Among 10 crystals that contain aluminium, I want one whose band gap is 2.085 eV, within 0.080 eV. I run RPBE in SIESTA, one candidate after another.

Each candidate with its known mean atomic mass:

| candidate | structure | mean atomic mass (u) |
|---|---|---|
| Mg2Al3InS8 | R-3m | 36 |
| AlGa5Sb5N | Cm | 83 |
| Ta3Al2SiC5 | P1 | 62 |
| AlInO3 | cubic perovskite | 38 |
| AlP | wurtzite | 29 |
| AlNi | CsCl type | 43 |
| AlGa5N6 | Cm | 38 |
| Al2O3 | R-3 | 20 |
| TiAl2Ag | Heusler | 52 |
| YAlGaN3 | Imm2 | 38 |

For crystals that contain aluminium, I know from earlier results that the band gap is mostly smaller when the mean atomic mass is higher. I pick candidates accordingly.

1. I start with Mg2Al3InS8. Its band gap comes out at 1.846 eV.
2. Below target. The next choice is AlP, with a lower mean atomic mass of 29 u, giving 2.052 eV.

That is the crystal sought. I needed two runs to find it.